The elastic constant C11 of crystals that contain molybdenum and the search for a wanted value

The aim of this search is to find which of 10 crystals that contain molybdenum has an elastic constant C11 of 380 GPa, within 9 GPa. The elastic constant C11 is calculated with MACE-MPA-0 in MACE 0.3.16 for one candidate at a time. Earlier calculations provide the volume per atom of each candidate, and the table below summarises them.

```
candidate,structure,volume per atom (Å³)
NbCrMo,P3m1,15.14
Ta2Mo2CN,I-4m2,12.70
MoSiSn,P3_212,16.25
Nb2MoCN2,P-6m2,10.87
Ta2Mo2CN3,P3m1,10.74
AlCu2Mo,F-43m,13.40
Co3Ni3WMo,P-6m2,11.73
Hf2Mo3N5,I4/mmm,11.08
TaMoN2,P4/mmm,10.71
HfTi2MoN4,P4/mmm,10.43
```

Earlier results for crystals that contain molybdenum indicate that a larger volume per atom mostly goes together with a lower elastic constant C11. The choice of candidates was based on this. For Nb2MoCN2, the first candidate, the elastic constant C11 is 486 GPa. This is too high, so a crystal with a larger volume per atom is tried next: Ta2Mo2CN, whose volume per atom is 12.70 Å³. It gives 462 GPa. Since the result lies above the target, the next candidate should have a larger volume per atom. This is AlCu2Mo, with 13.40 Å³, and its calculation gives 168 GPa. Within the three runs that were made, no crystal reached the target. The remaining window for the volume per atom, bounded by 12.70 Å³ below and 13.40 Å³ above, follows from the results and from the rule that directed the search, and none of the untried candidates lies inside it. The nearest value obtained was that of Ta2Mo2CN, 462 GPa.